### Looking through films that contain silicon for a target ionisation energy

This search goes through 10 films that contain silicon, calculating one ionisation energy at a time with HSE06@PBE in GPAW, until one comes within 0.2 eV of 10.1 eV. The crystal structures were relaxed beforehand with PBE, a different method from the one used for these calculations. We start from the band gap of each candidate, which earlier calculations have already provided:

```
candidate       crystal structure              film  band gap (eV)
K2SiF6(110)                 Fm-3m             5.8 Å          8.795
SiGe2(001)                   Cmcm  13.1 Å, H-capped          0.907
Mg4SiGe(11-20)               R-3m             9.0 Å          0.891
Mg2SiSnN4(100)                I-4             4.7 Å          1.690
SiO2(110)                     I-4             6.3 Å          5.263
LiSi2N3(110)               Cmc2_1            13.8 Å          5.036
HfSiC2(11-20)                 R3m             6.6 Å          1.573
SiC(10-10)               wurtzite  21.4 Å, H-capped          3.423
Si2Sn(010)                   Imm2   6.2 Å, H-capped          1.715
SiGe5(010)                   Imm2   6.1 Å, H-capped          1.876
```

The choice of candidate is guided by earlier results for films that contain silicon, in which a larger band gap mostly came with a higher ionisation energy.

1. A first calculation for SiGe5(010) gives 5.1 eV.
2. Too low. The next choice is K2SiF6(110), with a larger band gap of 8.795 eV, and it yields 10.1 eV.

This result meets the tolerance, so this crystal is the one we wanted.